Calculations with G0W0@PBE in ABINIT were used to find the shear strain between [001] and [010] at which KNbO3 (Amm2) has a minimum direct gap of 4.295 eV, within 0.020 eV. Structural relaxation had been carried out beforehand with PBE. The settings at which runs are possible are limited to 0, +1.5, +3 and +4.5 %.

First, a run at 0 % was made, giving 4.492 eV. Since the first run already used an extreme setting and its value came out too high, the search could only continue in one direction. The next run was made at +3 %, which gave 4.303 eV. This lies within the tolerance, and the search was stopped after two runs.